## Adjusting pressure to reach a set mean nearest-neighbour distance for Hg2BiBr (R-3m)

At which pressure does the mean nearest-neighbour distance of Hg2BiBr (R-3m) come to 2.994 Å, within 0.005 Å? This is determined by calculations with r2SCAN in the unnamed plane-wave code. Calculations are restricted to the settings 0, 2, 4 and 6 GPa.

A first run at 0 GPa gives a value of 3.068 Å. Status: the value is too high. It is known that pressure usually brings the atoms closer together. Setting 2 GPa lies on the side this indicates, and its result is 3.025 Å. Fitting a straight line to the last two results puts the target near 3.4 GPa. A run at 4 GPa, the nearest available setting, yields 2.992 Å. The search ends at 4 GPa, where the value is 2.992 Å. Three runs were needed.